The question is at which biaxial strain in the (10-10) plane the density of CdCO3 (R-3c) reaches 4.871 g/cm³, within 0.007 g/cm³. I approached it with r2SCAN calculations in VASP 6.6.1. Please keep in mind that only -1.5, -0.75, 0, +0.75 and +1.5 % can be computed. Intermediate settings are not accessible.

At 0 %, the calculation gives 4.944 g/cm³.

At this point the result is too high. It is known that stretching a crystal usually lowers its density, so the search moves to +1.5 %. This gives 4.872 g/cm³. This agrees with 4.871 g/cm³ within the tolerance, so no further runs are needed.